Here we ask which of 16 crystals that contain magnesium comes within 0.200 eV of a band gap of 3.794 eV. Calculations with WC in SIESTA 5.4.2 are run for one candidate after another.

Here are the values of mean nearest-neighbour distance for the candidates, known from earlier calculations.

| candidate | structure | mean nearest-neighbour distance (Å) |
|---|---|---|
| MgTiO3 | R-3 | 1.91 |
| MgZnGeSb2 | P-6m2 | 2.68 |
| MgO | R-3m | 2.12 |
| Mg2SiGeO6 | C2/m | 1.89 |
| Mg3SO2 | P-3m1 | 2.26 |
| Mg2Ge5SnO8 | Pm | 2.00 |
| MgSnTeSe | R3m | 2.92 |
| Mg2Mn3O8 | C2/m | 1.90 |
| MgCu2 | P6/mmm | 2.53 |
| Mg2CdAg | Heusler | 2.91 |
| Mg2ZnCd5O8 | Pm | 2.06 |
| YMg | CsCl type | 3.26 |
| MgSnO2 | R-3m | 2.27 |
| MgO | rock salt | 2.12 |
| MgNi2Sn | Heusler | 2.65 |
| Mg2Cd3Te5 | R3m | 2.81 |

Earlier results show that, for crystals that contain magnesium, the band gap is mostly smaller where the mean nearest-neighbour distance is larger. This is the rule we use to pick candidates. The first candidate is MgSnTeSe, and its band gap comes out at 0.145 eV. The value lies below the target, so we turn to MgTiO3, whose mean nearest-neighbour distance of 1.91 Å is smaller. It comes out at 3.609 eV. This is the crystal we were looking for.